# Setting the density of Al2Ga3BN6 (Cm) through the choice of pressure

Target: a density of 4.910 g/cm³ for Al2Ga3BN6 (Cm), give or take 0.007 g/cm³. The setting to find is the pressure. Calculations are done with SevenNet-0 in SevenNet. The available settings are 0, 2, 4 and 6 GPa. There are no runs at any other setting.

Starting point: 0 GPa, which gives 4.814 g/cm³. We know that pressure raises the density. With the current value too low, that points to 4 GPa, and the run there gives 4.908 g/cm³. This lies within the tolerance of the target, and the search is done.